The runs below search for the biaxial strain in the (110) plane that gives MgZnO2 (P4/mmm) a minimum direct gap of 2.594 eV, allowing 0.010 eV either way. They were done with WC in Quantum ESPRESSO 7.5. The settings covered by the runs are 0, +0.8, +1.6 and +2.4 %. No other settings can be checked with this data.

At +0.8 %, the first calculation gives 2.692 eV.
Since the value is too high and the direction is not yet known, a second run is made at +2.4 %. The result is 2.509 eV.
Drawing a straight line through the last two results puts the target near +1.66 %. The closest setting that can be used is +1.6 %, and it gives 2.599 eV.
This is within the tolerance, and the search ends after three runs.